# Finding the pressure that gives MgZn2SeS2 (P3m1) a chosen volume per atom

At which pressure does the volume per atom of MgZn2SeS2 (P3m1) come to 21.21 Å³, within 0.06 Å³? This is answered with PET-MAD-S 1.6 in UPET. Runs are available only at 0, 1, 2, 3 and 4 GPa.

The first setting is 0 GPa. It gives 21.66 Å³. The next run uses 1 GPa and gives 21.34 Å³. This choice follows from the last result, which was too high, and from the fact that pressure lowers the volume per atom. This is closer, but still short of the target. The next run goes on to 3 GPa. It gives 20.76 Å³. The runs at 1 GPa and 3 GPa lie on either side of the target. The next one is at 2 GPa, between them. The result is 21.04 Å³. No setting meets the target of 21.21 Å³. It lies between the results for 1 GPa and 2 GPa, which are neighbours. Both miss the tolerance. The nearest result is 21.34 Å³, from 1 GPa. Linear interpolation puts the target at about 1.4 GPa.